## Finding the biaxial strain in the (010) plane that gives BN (Fmm2) a chosen minimum direct gap

The aim is to find the biaxial strain in the (010) plane that gives BN (Fmm2) a minimum direct gap of 3.87 eV, to within 0.01 eV. Runs with GFN1-xTB in tblite 0.8.0 settle the question. Runs are available only at the following settings: -1.5, -0.75, 0, +0.75 and +1.5 %.

At +1.5 %, the starting point, the result is 3.74 eV.

Since the first value, taken at one end of the available settings, was too low, the remaining candidates all lie on a single side. Next comes 0 %, and it gives 3.85 eV.

Going the same way a bit further, the run at -0.75 % gives 3.91 eV.

Here the search runs out of settings. The result for -0.75 % and the result for 0 % sit on either side of 3.87 eV, but neither is within the tolerance. Of the two, 0 % comes closest with 3.85 eV. Joining the two results with a straight line reaches 3.87 eV near -0.25 %.

Here is the full list of runs, kept in the order in which they were made.

```
strain (%)  minimum direct gap (eV)
1.5                            3.74
0                              3.85
-0.75                          3.91
```